Search over biaxial strain in the (11-20) plane for a target density in PtRu (WC type)

The question addressed here is what biaxial strain in the (11-20) plane gives PtRu (WC type) a density of 16.70 g/cm³, within 0.04 g/cm³. It is answered by a sequence of r2SCAN calculations in VASP. Calculations are available only at the following settings: -3, -1.5, 0, +1.5 and +3 %.

The first run, at 0 %, gives 16.99 g/cm³.

So far the result is too high. It is known that stretching a crystal usually lowers its density. The search therefore moves to +1.5 %, which yields 16.72 g/cm³.

This value meets the target of 16.70 g/cm³ within the tolerance, which concludes the search.